### Tuning the minimum direct gap of K3TeF (Pm-3m) by biaxial strain in the (001) plane

For K3TeF (Pm-3m), we look for the biaxial strain in the (001) plane that gives a minimum direct gap of 2.22 eV within 0.02 eV. The minimum direct gap is calculated with PBEsol, using GPAW. For this question, the set of allowed settings is fixed: -2.4, -1.2, 0, +1.2 and +2.4 %.

The first setting tried is 0 %, which gives 2.48 eV. Too high. A single run does not say which way to change the setting, so the next run is at +1.2 %. It gives 2.36 eV. A linear estimate from the last two runs puts the target near +2.6 %. We use the closest available setting, +2.4 %. It gives 2.23 eV. This lies within the tolerance around the target, and the search is complete after three runs.